Finding a target density of states near the Fermi level among crystals of space group P4/mmm that contain nickel

The task is to find, among 15 crystals of space group P4/mmm that contain nickel, one with a density of states near the Fermi level of 0.52 states/eV per atom, within 0.04 states/eV per atom. Candidates are calculated one by one with PBEsol in SIESTA. Structures: relaxed first with PBE, a separate method. The mean atomic mass is known for all of them. It is listed below.

| candidate | mean atomic mass (u) |
|---|---|
| Hf2NiRu | 129 |
| Fe3Co2Ni | 57 |
| Al2CoNi | 43 |
| NiMo | 77 |
| Ba2CrNiO6 | 48 |
| MnFeNi6 | 58 |
| Ba2VNiO6 | 48 |
| Fe2CoNi | 57 |
| Fe2Co2NiPt | 81 |
| Fe2NiRu | 68 |
| Ba2FeNiO6 | 49 |
| NiPt | 127 |
| LaYNi2O6 | 44 |
| Fe4Co3Ni | 57 |
| FeCoNi5Pt | 75 |

Earlier results for crystals of space group P4/mmm that contain nickel show a trend. Those with a higher mean atomic mass mostly have a higher density of states near the Fermi level. This guides the choice.

The first candidate is NiMo. Its density of states near the Fermi level comes out at 1.05 states/eV per atom. Since the result is too high, the next candidate has a lower mean atomic mass. This is Al2CoNi, with 43 u. Its result: 0.50 states/eV per atom. That is close enough to 0.52 states/eV per atom. This crystal is the answer.